# Screening of crystals of space group I4/mcm by formation energy

This section describes a search among 8 crystals of space group I4/mcm for a formation energy of −1.835 eV/atom, with a tolerance of 0.070 eV/atom. Calculations are performed with MACE-MPA-0 in MACE, one candidate at a time. Earlier calculations provide the mean nearest-neighbour distance for each candidate. These values are collected below.

| candidate | mean nearest-neighbour distance (Å) |
|---|---|
| SrRuO3 | 2.1220 |
| MgGeO3 | 1.9472 |
| CaPbO3 | 2.2282 |
| Zr2Fe | 2.7136 |
| SrPbO3 | 2.2694 |
| AlInO3 | 1.9527 |
| GaInSe2 | 2.6631 |
| FeSn2 | 2.7540 |

For crystals of space group I4/mcm, it is known from earlier results that a larger mean nearest-neighbour distance is mostly accompanied by a higher formation energy. This trend is used to select the next candidate.

The search starts with GaInSe2, which gives −0.512 eV/atom.

A smaller mean nearest-neighbour distance is sought in the next candidate because the last result lies above the target. This leads to CaPbO3, with 2.2282 Å, which gives −1.795 eV/atom.

With this result inside the tolerance, the crystal is identified as the one sought, after two runs.